From a pool of 13 crystals that contain fluorine, one candidate at a time is calculated with PBEsol in FLEUR, with the goal of finding a minimum direct gap of 1.76 eV to within 0.20 eV.

The candidates and their known values of the mean atomic mass are given in the following table.

| candidate | structure | mean atomic mass (u) |
|---|---|---|
| CsF | zinc blende | 76.0 |
| Cs2MgH2F2 | I4/mmm | 47.2 |
| BeF2 | P3_121 | 15.7 |
| SrCaNF | R3m | 40.2 |
| PbIF | P4/nmm | 117.7 |
| MgF2 | fluorite | 20.8 |
| SrCaF4 | P4/mmm | 33.9 |
| SrF2 | fluorite | 41.9 |
| Cs2AlAgF6 | Fm-3m | 51.5 |
| LaSF | P4/nmm | 63.3 |
| KSbF6 | Fm-3m | 34.4 |
| Mg3Br4F2 | I4/mmm | 47.8 |
| Na4H3F | Pm-3m | 14.2 |

For crystals that contain fluorine, earlier data suggest that the minimum direct gap is mostly smaller where the mean atomic mass is higher, which is used to direct the search.

The initial calculation, for BeF2, returns a minimum direct gap of 8.53 eV.

As this exceeds the target, a crystal with a higher mean atomic mass is chosen next: PbIF, with 117.7 u, which gives 1.83 eV.

This crystal thus satisfies the target, and the search ends after two runs in total.